# How a crystal with a target electron affinity is picked out from films that contain arsenic

The question is which of 13 films that contain arsenic has an electron affinity of 3.85 eV, within 0.04 eV. It is answered by calculating the electron affinity of the candidates one by one, with PBEsol in VASP 6.6.1. From earlier calculations, the band gap is already available for every candidate. These values are shown below.

```
candidate             crystal structure                    film  band gap (eV)
Al2Ga2In2Sb3As3(100)                  –  8 Å, Sb at the surface          0.301
Ga3SbAsP(11-20)                    P3m1                   6.1 Å          0.153
AlGa2Sb2As(010)                    Imm2                   4.2 Å          1.040
Al3In2As5(100)                     Imm2                   6.2 Å          0.355
In5As3N2(11-20)                     R3m                   4.0 Å          1.390
Al5AsP4(100)                        I-4                   8.7 Å          0.528
Al6Sb3As2P(010)                      Cm                  12.5 Å          0.593
GaAlAs2(11-20)                      R3m                  18.0 Å          0.806
Ga4InAs2P3(010)                      Cm                   5.9 Å          0.271
NaMgAs(100)                      P4/nmm                  10.9 Å          0.770
Al3Ga2AsP4(010)                      Cm                   5.8 Å          0.341
AlIn2As3(100)                     I-4m2                   6.3 Å          0.235
AlInSbAs(11-20)                    P3m1                  10.8 Å          0.894
```

Earlier results for films that contain arsenic show that those with a larger band gap mostly have a smaller electron affinity. This is used to guide the choice of the next candidate.

First, Al3Ga2AsP4(010) is calculated, and a value of 5.18 eV is found.

A larger band gap should bring the value down, so In5As3N2(11-20) is chosen, with 1.390 eV. Its result is 3.87 eV.

With this crystal the target is reached, so no further candidates need to be calculated.